Searching crystals that contain fluorine for a wanted minimum direct gap

Target: a minimum direct gap of 3.55 eV, within 0.20 eV, among 12 crystals that contain fluorine. Calculations are LDA in GPAW, one candidate per run. Before these runs, the structures were relaxed with PBE. The mean atomic mass is already known for every candidate and is listed below.

| candidate | mean atomic mass (u) |
|---|---|
| NaScF4 (R-3m) | 24 |
| BiF3 (Pnma) | 66 |
| LiAlF4 (R-3m) | 18 |
| NaTeH6O6F (R3) | 18 |
| Li2NbOF5 (P3_1) | 24 |
| InTlBi2F8 (Cm) | 74 |
| YTeF (P4/nmm) | 79 |
| LiAgF2 (Pmn2_1) | 38 |
| RbAlF4 (P4/mbm) | 31 |
| LiInTl2F6 (Fm-3m) | 64 |
| NaInF4 (R-3m) | 36 |
| AlF3 (ReO3 type) | 21 |

From what I have seen before for crystals that contain fluorine, the minimum direct gap tends to fall as the mean atomic mass rises. I pick candidates on that basis.

Candidate 1 is LiInTl2F6. Result: 3.86 eV. Above target. Next candidate: BiF3, mean atomic mass 66 u, which is higher. It gives 4.44 eV. The rule of thumb fails for BiF3: the result moved away from the target. There is more to it than the mean atomic mass. To bring the value down I chose InTlBi2F8, whose mean atomic mass of 74 u is higher. Its result is 3.45 eV. This is within tolerance, so the search ends here after three runs.